### Finding the right formation energy among crystals that contain molybdenum

Among 13 crystals that contain molybdenum, is there one whose formation energy comes to −0.57 eV/atom, within 0.03 eV/atom? The formation energy of each candidate is worked out in turn, using r2SCAN+D3(BJ) in VASP. The table that follows sets out the mean nearest-neighbour distance for each candidate, taken from earlier calculations.

\begin{tabular}{lrr}
\hline
candidate & structure & mean nearest-neighbour distance (Å) \\
\hline
ZrMoS4 & P-6m2 & 2.488 \\
Mo4Te3Se5 & Pm & 2.575 \\
ReWMoS6 & Cm & 2.382 \\
VReMo2S8 & Imm2 & 2.371 \\
MoN & P6\_3/mmc & 2.153 \\
Mo8TeSe3 & P3m1 & 2.562 \\
WMo3Te5Se3 & Pm & 2.655 \\
TiMoS4 & P-6m2 & 2.413 \\
Mo4Se5S3 & Cm & 2.452 \\
MoS2 & P6\_3/mmc & 2.400 \\
Ti2WMoSe8 & P-6m2 & 2.542 \\
TaW2MoSe8 & Pmm2 & 2.537 \\
Mo2TeSe2S & P3m1 & 2.523 \\
\hline
\end{tabular}

Previous results for crystals that contain molybdenum suggest a useful rule: where the mean nearest-neighbour distance is larger, the formation energy is mostly higher too. The search makes use of this. For WMo3Te5Se3, the first crystal calculated, the formation energy is −0.35 eV/atom. Since the value is above the target, a crystal with a smaller mean nearest-neighbour distance comes next. Mo4Te3Se5, whose mean nearest-neighbour distance is 2.575 Å, yields −0.57 eV/atom. With −0.57 eV/atom, Mo4Te3Se5 hits the target of −0.57 eV/atom, after two runs in total.